# Searching crystals that contain manganese for a chosen mean nearest-neighbour distance

This entry searches 13 crystals that contain manganese for a mean nearest-neighbour distance of 2.81 Å. A deviation of 0.03 Å is accepted. Each candidate is calculated in turn with SevenNet-l3i5 in SevenNet. The table gives the known mean atomic mass for every candidate.

| candidate | structure | mean atomic mass (u) |
|---|---|---|
| Mn3InC | Pm-3m | 58 |
| MnBeSe2 | P-4m2 | 55 |
| MnCoBi2Sb2 | Pm | 129 |
| MgMnSe2 | P-4m2 | 59 |
| Mn2Ni4HgGe | R-3m | 77 |
| Mn2Ni3Pd3N2 | P4mm | 63 |
| NaMn2InTe4 | I-42m | 95 |
| MnAu | CsCl type | 126 |
| Mn2NiO3 | P-3m1 | 36 |
| MnNi2 | I4/mmm | 57 |
| Mg4MnS5 | P3m1 | 31 |
| V2MnRu | P4/mmm | 64 |
| MnCu2GeS4 | Pmn2_1 | 48 |

For crystals that contain manganese, the mean atomic mass and the mean nearest-neighbour distance tend to rise together. A higher mean atomic mass usually means a larger mean nearest-neighbour distance. The search uses this pattern. Candidate one is MgMnSe2. The calculated value is 2.57 Å. The target is higher. Hence NaMn2InTe4 is tried, whose mean atomic mass is higher at 95 u. Its value is 2.80 Å. This crystal is the one that was looked for.